Screening crystals of space group Pm that contain nitrogen for a target density

Among 12 crystals of space group Pm that contain nitrogen, one with a density of 5.8 g/cm³ to within 0.2 g/cm³ is sought. Candidates are calculated one after another, using LDA in VASP. Known values of the mean atomic mass are available for all candidates and are given in the following table.

| candidate | mean atomic mass (u) |
|---|---|
| HfGe3Sn4N8 | 61.45 |
| KNaH4N2 | 11.77 |
| YSc6AlN8 | 31.11 |
| CrWMo6N8 | 57.72 |
| ScAlGa2N4 | 33.43 |
| V2W3C2N3 | 71.94 |
| YSc6GaN8 | 33.78 |
| YSc6InN8 | 36.59 |
| HfSi5N8 | 30.78 |
| ZnSnN2 | 53.03 |
| GaAlN2 | 31.18 |
| Ge3Sn3N8 | 49.01 |

Within crystals of space group Pm that contain nitrogen, earlier results associate a higher mean atomic mass mostly with a higher density, which guides the choice. Starting with GaAlN2, the calculated density is 4.8 g/cm³. The result is too low. The next candidate therefore has a higher mean atomic mass: YSc6InN8, at 36.59 u, which gives 5.3 g/cm³. From the last two results, a linear estimate locates the target at a mean atomic mass of about 42.00 u. Ge3Sn3N8, at 49.01 u, is the closest candidate left and gives 5.9 g/cm³. This meets the target within the tolerance, and the crystal sought is thus identified.